## Finding the pressure at which Ge2Pb5C3 (R3m) reaches a given volume per atom

Using UPET 0.3.1 and PET-OMat-S, we sought the pressure at which the volume per atom of Ge2Pb5C3 (R3m) comes to 23.3 Å³, with a tolerance of 0.1 Å³. Runs are available only at 0, 1, 2 and 3 GPa.

A first calculation at 3 GPa yields 22.7 Å³. The current value is too low. Pressure lowers the volume per atom, so 1 GPa is the next choice, and it gives 23.6 Å³.

From a straight line through the last two runs, the estimate is 1.7 GPa. The run at 2 GPa, nearest to it, gives 23.1 Å³. Between the neighbouring settings 1 GPa and 2 GPa the result passes 23.3 Å³, but neither lies within tolerance. The best available is 2 GPa, giving 23.1 Å³. A linear estimate places the target at about 1.6 GPa.